This section shows how the biaxial strain in the (001) plane needed for a volume per atom of 32.4 Å³ in K2ReBr6 (Fm-3m) can be found by calculation. We accept a deviation of 0.1 Å³ and use r2SCAN in VASP 6.6.1. It should be kept in mind that runs are possible at -1.2, 0, +1.2 and +2.4 % and at no other settings.

At 0 %, the calculated value is 31.7 Å³. The value so far is too low. We know that stretching a crystal usually gives it more volume, so the next setting to try is +2.4 %. It gives 32.4 Å³. With this result the target is met within the tolerance. In total the search required two runs.